The workflow varies the strain along [100] under uniaxial stress for Ba2ScTaO6 (Pmm2). It stops when the calculated transverse strain is within 0.1 % of −0.4 %. All runs use r2SCAN in GPAW. Runs are possible only at the following settings: -3, -1.5, +1.5 and +3 %.

Run one uses −1.5 %. It yields 0.4 %. The value so far is too high. Since a crystal that is stretched in one direction usually shrinks across it, the next setting is taken from the side this points to. That setting is +3 %. It gives −0.7 %. A straight line through the last two runs reaches the target at about +1.8 %. The nearest available setting is +1.5 %. The run at +1.5 % gives −0.4 %. The result matches the target of −0.4 % within the tolerance. No further runs are needed.